Goal: a band gap of 1.33 eV, to within 0.09 eV. The candidates are 15 crystals that contain tin. PBE calculations in Quantum ESPRESSO 7.5 are run for one at a time. Before these calculations, the crystal structures had been relaxed with another method, PBEsol. The mean atomic mass of each candidate is already known:

```
candidate   structure  mean atomic mass (u)
ZrHfGeSnO8         Pm                    49
Ba3Nb2SnO9      P-3m1                    57
Sn3N4            P31c                    59
Mg3ZnSn2O8       R-3m                    36
Sn5S4O         I4/mmm                    74
Cs2BaSnI6        P4/m                   128
SiGe2Sn          P3m1                    73
SnO2           P3_221                    50
CoRuSn4        P4/mmm                   106
Au3Sn2Sb4       P-3m1                   146
Ba2TiSnO6      P4/mmm                    54
ZrSnSe4           I-4                    88
CdSnPbH2         P3m1                    88
Sr3HfSnO7        I4mm                    56
TiWSn4           Fdd2                   118
```

We can use a trend here. Earlier results for crystals that contain tin show that the band gap is mostly smaller where the mean atomic mass is higher. This points to the next candidate.

For Sn3N4, the first candidate, the calculation gives 0.37 eV.

The value is below the target. Next is Mg3ZnSn2O8, with a lower mean atomic mass of 36 u. It gives 1.37 eV.

Close enough. This is the crystal with a result near 1.33 eV, and no more candidates are needed.